The aim of this search is to identify, among 8 crystals that contain sulfur, one whose effective hole mass equals 0.647 mₑ to within 0.020 mₑ. Each candidate was calculated individually with GPAW at the GLLB-SC level. The crystal structures had previously been relaxed with PBEsol.

Earlier calculations provide the minimum direct gap for every candidate. These values are collected in the following table.

| candidate | minimum direct gap (eV) |
|---|---|
| MgCdSeS (P3m1) | 3.247 |
| Zn4TeSe2S (Pmm2) | 2.041 |
| Ge3Te2S (Cm) | 0.794 |
| SiSnS4 (I-4) | 3.900 |
| ZnAl2S4 (spinel) | 4.030 |
| GePb2Te2S (P3m1) | 1.033 |
| Zn3Sb2S2Cl8 (C2/m) | 4.631 |
| BeCdSeS (R3m) | 3.392 |

Earlier results for crystals that contain sulfur show that those with a larger minimum direct gap mostly have a larger effective hole mass, and this trend was used to guide the choice of candidates.

We began with Ge3Te2S, obtaining an effective hole mass of 0.075 mₑ. As the result falls short of the target, we turned to Zn4TeSe2S, whose minimum direct gap is larger (2.041 eV). The calculated value is 0.296 mₑ. A linear estimate from the two most recent results places the target near a minimum direct gap of 4.022 eV. The nearest remaining candidate is ZnAl2S4, with 4.030 eV, which yields 0.660 mₑ. This crystal meets the requirement, and no further candidates were examined.